I wanted to know at which pressure the lattice parameter a of Li2AuSn (F-43m) would come to 6.35 Å, within 0.01 Å. This was worked out with PBEsol calculations in VASP 6.6.1. The only settings at which runs could be carried out were 0, 1.5, 3, 4.5 and 6 GPa.

The search began at 0 GPa, with a result of 6.44 Å. At this point the value was too high. From physics, pressure usually shortens the lattice parameters. Following this, 1.5 GPa was run next and gave 6.39 Å.

From a straight line through the two most recent runs, the target lay at about 2.7 GPa. The next run was made at 3 GPa, the nearest available setting, and gave 6.35 Å. With 6.35 Å at 3 GPa, the target was met after three runs.

Every calculation mentioned so far is shown in the table below, listed in the order in which it was run.

| pressure (GPa) | a (Å) |
|---|---|
| 0 | 6.44 |
| 1.5 | 6.39 |
| 3 | 6.35 |